**Ba3Ti2SnO9 (Cmmm): adjusting pressure to obtain a required lattice parameter a**

For Ba3Ti2SnO9 (Cmmm), the question is which pressure yields a lattice parameter a of 5.661 Å, within 0.005 Å. The answer is sought through r2SCAN calculations performed with VASP. Only the settings 0, 2.5, 5 and 10 GPa are accessible to the calculations.

The search begins at 0 GPa, which gives 5.714 Å.

At this stage the result is too high. It is known that pressure usually shortens the lattice parameters. The search therefore moves to 5 GPa, where the value is 5.662 Å. The value is sufficiently close to the target of 5.661 Å, and the search is complete after two runs.